For TaAlCo (Cmmm), the pressure is sought at which the lattice parameter c equals 3.7294 Å to within 0.0010 Å. The lattice parameter c is calculated with PBE using SIESTA. No settings other than 0, 1.5, 3 and 4.5 GPa could be computed in this series.

The series began at 0 GPa, with a result of 3.7325 Å. It is known that pressure usually shortens the lattice parameters. As the present value is too high, the search moved to 1.5 GPa, which gave 3.7250 Å. The target of 3.7294 Å is bracketed by the results for 0 GPa and 1.5 GPa, which are neighbours among the available settings. Both miss the tolerance, so no setting is accepted. The result for 0 GPa is the closest, at 3.7325 Å. By linear interpolation the target would be reached at about 0.6 GPa.